The task is to find the biaxial strain in the (0001) plane at which the density of Al2Co2Cu (R-3m) reaches 6.162 g/cm³, within 0.010 g/cm³. We answer this with EAM calculations in LAMMPS. The settings we are able to run are -3.6, -2.4, -1.2 and 0 %, and no others.

Starting at 0 %, we obtain 5.896 g/cm³. We know that stretching a crystal usually lowers its density. With the current value too low, that points towards -2.4 %, and the run there gives 6.078 g/cm³. A linear estimate from the last two runs points to about -3.5 %. We take -3.6 %, the closest available setting, and get 6.168 g/cm³. That is close enough to 6.162 g/cm³, and the search ends after three runs.